I search 8 silicon-doped crystals for a substitution energy of 0.44 eV, within 0.07 eV, calculating each candidate in turn with PBEsol in VASP.

Earlier calculations provide the change in volume per atom for all candidates, as follows.

```
candidate   crystal structure                                                             defect  change in volume (%)
YSc3InN5                  R3m                                         Si-doped, cell of 30 atoms                  4.40
MgTiAu2Ge2                R3m                                         Si-doped, cell of 24 atoms                 −0.62
Al4B3As6N                  Cm                                         Si-doped, cell of 42 atoms                  2.18
Ga2InAs3                 Imm2                                         Si-doped, cell of 30 atoms                 −0.41
Al2GaCo2                 P3m1                                         Si-doped, cell of 30 atoms                 −0.78
Al9CuAg2               P4/mmm                                         Si-doped, cell of 48 atoms                 −0.25
ScAl2InN4                 I-4  Si-doped, −1% biaxial strain in the (001) plane, cell of 32 atoms                 −1.94
TiAlCu6                  Pmm2                                         Si-doped, cell of 32 atoms                 −0.42
```

Earlier results for silicon-doped crystals show that those with a larger change in volume per atom mostly have a higher substitution energy. I use this to choose the next candidate.

I start with Si-doped Al2GaCo2, which gives −0.61 eV. Below the target. A crystal with a larger change in volume per atom comes next, Si-doped Al9CuAg2 with −0.25 %, giving 0.46 eV. With this crystal the search is complete after two runs.